Calculations with PBEsol in GPAW are used to find at which biaxial strain in the (111) plane the volume per atom of CaMgGe (half-Heusler) comes to 24.6 Å³, within 0.1 Å³. Runs are possible only at -3, -2, -1 and 0 %.

The search begins at 0 %, which gives 25.3 Å³.

So far the value is too high. We know that stretching a crystal usually gives it more volume. The search therefore moves to -2 % and obtains 24.7 Å³. The result meets the target of 24.6 Å³ within the tolerance. The search ends after two runs.